Calculations with MACE-MPA-0 in MACE are used to find the biaxial strain in the (001) plane at which the mean nearest-neighbour distance of V3Al2N (P4_132) comes to 2.216 Å, within 0.001 Å. The available runs cover 0, +1, +2 and +3 % and nothing in between.

Starting from 0 %, the calculation gives 2.200 Å.
The value so far is too low. Since stretching a crystal usually moves its atoms apart, the next setting to try is +1 %, which gives 2.206 Å.
A linear estimate based on the last two runs lands at about +2.7 %, so the next run uses +3 %, the nearest available setting. It gives 2.217 Å.
With the target reached within the tolerance, no further runs are needed. In total the search took three runs.